**Screening sheets that contain magnesium by ionisation energy**

Question: which of these 10 sheets that contain magnesium reaches an ionisation energy of 6.72 eV, within 0.10 eV? We answer it with HSE06@PBE in GPAW 26.7.0, one candidate per run. We did not relax the structures with the same method. The relaxation was done before, with PBE+D3(BJ). For each candidate, the band gap is known from earlier work. Here are the values.

| candidate | form | band gap (eV) |
|---|---|---|
| CaMgCl4 | 2 layers | 6.850 |
| MgZnH4O4 | single layer | 4.363 |
| MgPb3I8 | 2 layers | 3.162 |
| MgZnI4 | single layer | 2.938 |
| Mg2Br3Cl | 2 layers | 5.961 |
| Mg4H2O5 | 2 layers | 4.167 |
| MgCdCl4 | single layer | 5.581 |
| MgZnBr4 | 2 layers | 4.667 |
| Mg2SnBr6 | 2 layers | 3.593 |
| MgBr2 | single layer | 6.029 |

Which candidate comes next? For sheets that contain magnesium, earlier results help. A larger band gap there mostly means a higher ionisation energy.

First we calculate MgBr2. Its ionisation energy is 8.12 eV.

The result is too high, so we go to a smaller band gap. The next candidate is MgZnBr4 (band gap 4.667 eV). We get 7.95 eV.

The result is too high. Next comes a crystal with a smaller band gap. We take MgPb3I8 (3.162 eV) and get 6.51 eV.

We draw a straight line through the last two results. It points to a band gap of about 3.381 eV. The closest remaining crystal is Mg2SnBr6 (3.593 eV). Its result is 6.78 eV.

This value is close enough to 6.72 eV. We have found our crystal.